Using MACE 0.3.16 at the MACE-MPA-0 level, I search 8 crystals of space group P-3 for a bulk modulus of 28 GPa, with a tolerance of 2 GPa, calculating one candidate at a time.

Earlier calculations give the mean nearest-neighbour distance for each candidate, as summarised below.

```
candidate     mean nearest-neighbour distance (Å)
La2Br3Cl3                                  2.9814
K2TiSb2S6                                  2.6397
K3NaTe2O6                                  2.1759
Mg4As2O9                                   1.8989
BaLi2MgAs2O8                               1.8744
Na2TeO3                                    2.0823
K2Si2Pb2O7                                 1.9199
LaYCl6                                     2.8300
```

I guide the selection by a trend seen in earlier results for crystals of space group P-3: a larger mean nearest-neighbour distance mostly comes with a lower bulk modulus.

A first calculation for LaYCl6 yields 31 GPa.

Since the value is too high, the next candidate should have a larger mean nearest-neighbour distance. I take La2Br3Cl3 (2.9814 Å), which yields 28 GPa.

This crystal matches the target of 28 GPa within the tolerance, so it is the one I was looking for. The search took two runs.